We sought the pressure at which the lattice parameter a of CdO (CsCl type) reaches 2.8209 Å, within 0.0030 Å, using PET-OMAD-S calculations in UPET. Within this study, runs can be made at 0, 3, 6 and 12 GPa and at no other setting.

A first calculation at 3 GPa results in 2.8673 Å. At this stage the result was too high. It is known that pressure usually shortens the lattice parameters, so 12 GPa was chosen next, giving 2.8214 Å. After two runs, the setting 12 GPa gives 2.8214 Å, which meets the target of 2.8209 Å.